Which of 14 tantalum-doped crystals that contain carbon has a change in volume per atom of -0.478 %, within 0.050 %? We calculate the change in volume per atom for one candidate at a time with PET-OMat-S in UPET. For reference, the following table lists the distance to the site's neighbours of each candidate, taken from earlier calculations.

```json
[
  {"candidate": "HfNbCN", "crystal structure": "R3m", "defect": "Ta-doped, cell of 28 atoms", "mean distance to neighbours (Å)": 2.235},
  {"candidate": "Hf4C3N", "crystal structure": "Pm-3m", "defect": "Ta-doped, cell of 32 atoms", "mean distance to neighbours (Å)": 2.269},
  {"candidate": "Hf3C2N", "crystal structure": "Immm", "defect": "Ta-doped, cell of 30 atoms", "mean distance to neighbours (Å)": 2.274},
  {"candidate": "Zr2Hf2CN3", "crystal structure": "R-3m", "defect": "Ta-doped, cell of 32 atoms", "mean distance to neighbours (Å)": 2.251},
  {"candidate": "Ti3VAl2C2", "crystal structure": "P3m1", "defect": "Ta-doped, cell of 32 atoms", "mean distance to neighbours (Å)": 2.143},
  {"candidate": "Hf2MoSiC4", "crystal structure": "P3m1", "defect": "Ta-doped, cell of 32 atoms", "mean distance to neighbours (Å)": 2.070},
  {"candidate": "Zr2BC", "crystal structure": "R-3m", "defect": "Ta-doped, cell of 28 atoms", "mean distance to neighbours (Å)": 2.323},
  {"candidate": "Nb2PC", "crystal structure": "P6_3/mmc", "defect": "Ta-doped, cell of 32 atoms", "mean distance to neighbours (Å)": 2.213},
  {"candidate": "Hf4CN", "crystal structure": "Cmmm", "defect": "Ta-doped, cell of 24 atoms", "mean distance to neighbours (Å)": 2.195},
  {"candidate": "Hf4CN3", "crystal structure": "Cmmm", "defect": "Ta-doped, cell of 32 atoms", "mean distance to neighbours (Å)": 2.269},
  {"candidate": "Hf5VC2N4", "crystal structure": "Cm", "defect": "Ta-doped, cell of 36 atoms", "mean distance to neighbours (Å)": 2.241},
  {"candidate": "NbSiC2", "crystal structure": "P6_3mc", "defect": "Ta-doped, cell of 32 atoms", "mean distance to neighbours (Å)": 2.089},
  {"candidate": "TiSiC2", "crystal structure": "P3m1", "defect": "Ta-doped, cell of 36 atoms", "mean distance to neighbours (Å)": 2.034},
  {"candidate": "Zr4WC5", "crystal structure": "R-3m", "defect": "Ta-doped, cell of 40 atoms", "mean distance to neighbours (Å)": 2.263}
]
```

Looking at earlier results for tantalum-doped crystals that contain carbon, a larger distance to the site's neighbours usually comes with a smaller change in volume per atom. The search makes use of this. First up is Ta-doped Hf5VC2N4, which gives -0.122 %. The last result is too high, which points to a crystal with a larger distance to the site's neighbours. For Ta-doped Zr2BC, with 2.323 Å, we get -1.507 %. A linear estimate through the two most recent results gives a distance to the site's neighbours of about 2.262 Å. Of the candidates still available, Ta-doped Zr4WC5 lies nearest at 2.263 Å, and its result is -0.487 %. This crystal fits the target of -0.478 %, which ends the search.